To find a crystal with an effective hole mass of 0.480 mₑ (tolerance 0.020 mₑ) among 13 crystals that contain sulfur, we calculated candidates individually with OFR2 in VASP 6.6.1.

As a starting point, the following table gives the minimum direct gap of each candidate from earlier calculations.

| candidate | structure | minimum direct gap (eV) |
|---|---|---|
| Mg5Se4S | Immm | 2.1 |
| Mg2Zn2CdS5 | I-4m2 | 2.3 |
| Cd6SeS5 | P3m1 | 0.9 |
| ScAgS2 | P3m1 | 2.0 |
| Na2AlGaS4 | I-4 | 3.3 |
| HgPb2SeS2 | P-3m1 | 0.8 |
| CdPb2SeS2 | P-3m1 | 0.9 |
| Cu2HgSiS4 | I-42m | 0.5 |
| ScCdPS | R3m | 2.2 |
| AlCdPS | R3m | 2.0 |
| MgPb2SeS2 | P-3m1 | 1.0 |
| AlGaAu2S4 | I-4 | 0.5 |
| Ba5Se4S | Immm | 2.2 |

Guided by earlier results for crystals that contain sulfur, candidates were chosen on the basis that a larger minimum direct gap mostly goes with a larger effective hole mass among them. The first candidate, Na2AlGaS4, gives an effective hole mass of 0.736 mₑ. Being too high, the value calls for a smaller minimum direct gap. For Mg2Zn2CdS5, with 2.3 eV, the result is 0.600 mₑ. Next, ScAgS2 was chosen for its smaller minimum direct gap of 2.0 eV, since the previous value was too high. It yields 0.472 mₑ. Accordingly, this is the crystal being sought, found after three runs.